**Finding the pressure at which Al4InSb5 (R3m) reaches a target lattice parameter c**

At which pressure does the lattice parameter c of Al4InSb5 (R3m) reach 52.98 Å, within 0.05 Å? This question is answered by calculations with PBEsol in VASP 6.6.1. Each run must use one of the following settings: 0, 1, 2 and 3 GPa.

The first run, at 0 GPa, gives 53.92 Å. Because the current value is too high and pressure usually shortens the lattice parameters, the setting is moved accordingly. The run at 1 GPa gives 53.58 Å. A straight line through the last two runs reaches the target at about 2.8 GPa. The nearest available setting is 3 GPa, which gives 52.99 Å. Since this is within the tolerance, the search is complete.